The goal is a volume per atom of 12.43 Å³, within 0.02 Å³, for NiSi (Pnma). The setting to adjust is the biaxial strain in the (001) plane, and each run uses PET-OMat-S in UPET. Runs can only be set up at the following settings: 0, +1, +2 and +3 %.

A first calculation at 0 % yields 12.12 Å³. So far the result is too low, and it is known that stretching a crystal usually gives it more volume. The search therefore continues with +2 % and obtains 12.33 Å³. The last two runs, joined by a straight line, point to about +3.0 %. At +3 %, the nearest setting available, the result is 12.43 Å³. That is close enough to 12.43 Å³: +3 % gives 12.43 Å³, and three runs were needed.